**Finding a suitable elastic constant C13 among crystals of space group R3m**

The task was to find which of 15 crystals of space group R3m had an elastic constant C13 of 18.0 GPa, within 3.0 GPa. The elastic constant C13 was calculated with PET-OMAD-S in UPET for one candidate at a time.

The following table gives the volume per atom of the candidates, which had been calculated earlier.

| candidate | volume per atom (Å³) |
|---|---|
| Mg2ZnCd4Se7 | 26.73 |
| CsLaAsCl | 34.31 |
| Ge2SnPb2 | 32.17 |
| Ga8Bi2SbP5 | 23.61 |
| AlGa4N5 | 11.20 |
| GePb5C4 | 20.51 |
| TiNbN2 | 12.42 |
| Zn7CdTe8 | 28.74 |
| Al3In2As2P3 | 23.35 |
| Si4GePbN8 | 9.69 |
| YSc2Ga2N5 | 11.04 |
| Li4CdPdPb2 | 18.23 |
| Zn3Cd2SeS4 | 21.98 |
| ZrNbC | 15.25 |
| YSc3In3N7 | 12.19 |

The choice was guided by earlier results for crystals of space group R3m, in which a larger volume per atom was mostly found together with a lower elastic constant C13. The first candidate was Li4CdPdPb2, with a calculated elastic constant C13 of 21.4 GPa. The value was too high. The next candidate therefore had a larger volume per atom: GePb5C4, with 20.51 Å³, which gave 54.1 GPa. For GePb5C4, the result went the wrong way, against the rule of thumb. The volume per atom was therefore not the whole story, and the search continued. To bring the value down, a candidate with a larger volume per atom was needed. The choice was Mg2ZnCd4Se7, at 26.73 Å³, and its result was 36.4 GPa. A linear estimate based on the last two results gave a volume per atom of about 33.20 Å³. The closest remaining candidate, Ge2SnPb2 at 32.17 Å³, gave 31.3 GPa. Since the result was above the target, I moved to a larger volume per atom and took CsLaAsCl (34.31 Å³). This gave 17.4 GPa. This matched the target of 18.0 GPa, and the search was stopped.